This section looks for a minimum direct gap of 7.124 eV among 16 crystals that contain rubidium, with a tolerance of 0.300 eV. Calculations use GLLB-SC in GPAW 26.7.0 and are done one by one. All structures had first been relaxed using r2SCAN. The mean atomic mass of each candidate is already known. It is listed below.

| candidate | structure | mean atomic mass (u) |
|---|---|---|
| Rb4SiO4 | P-1 | 48.22 |
| Rb2SiF6 | Fm-3m | 34.78 |
| RbAgO | I4/mmm | 69.78 |
| RbI | rock salt | 106.18 |
| Rb5AgTe3 | P-62m | 102.00 |
| RbBrO3 | R3m | 42.67 |
| RbI | CsCl type | 106.18 |
| Rb2HfI6 | Fm-3m | 123.43 |
| RbScHf2O6 | Amm2 | 58.34 |
| Rb2SnI6 | Fm-3m | 116.78 |
| CsRbSiI5Br | Imm2 | 106.76 |
| Rb2S | antifluorite | 67.67 |
| Rb2Te | antifluorite | 99.51 |
| RbClO3 | R3m | 33.78 |
| RbHf2GaO6 | P4/mmm | 60.82 |
| Rb2Se | antifluorite | 83.30 |

Earlier results for crystals that contain rubidium show that those with a higher mean atomic mass mostly have a smaller minimum direct gap. This guides the choice. The search begins with Rb2S. The calculated minimum direct gap is 5.809 eV. To bring the value up, a crystal with a lower mean atomic mass is chosen. This is RbScHf2O6 (58.34 u), which gives 6.848 eV. That is within the tolerance, so this crystal is the one sought. The search took two runs.